**Crystals of space group R3: selection by band gap**

The band gap of 11 crystals of space group R3 is calculated one by one with PBEsol+D3(BJ) (GPAW 26.7.0) until one reaches 3.08 eV within 0.06 eV. Relaxation was done separately, with PBEsol.

Known mean atomic mass for all candidates:

\begin{tabular}{lr}
\hline
candidate & mean atomic mass (u) \\
\hline
Na2GeTeO6 & 34.22 \\
Al2GaInS6 & 43.09 \\
Cd2SiSnO6 & 46.76 \\
Li2GeTeO6 & 31.01 \\
AlGa2InS6 & 47.36 \\
AlGaIn2O6 & 42.23 \\
Si3Ge3N8 & 29.59 \\
AlGa3O6 & 33.21 \\
AlIn3O6 & 46.74 \\
NaLiGeTeO6 & 32.62 \\
AlGa2InO6 & 37.72 \\
\hline
\end{tabular}

Among crystals of space group R3, those with a higher mean atomic mass have mostly had a smaller band gap in earlier results, so the search uses mean atomic mass as a guide.

Began with Li2GeTeO6, which gives 3.21 eV.

Too high, so the search moves to a higher mean atomic mass. NaLiGeTeO6, with 32.62 u, gives 3.12 eV.

This crystal fits. No further candidates checked.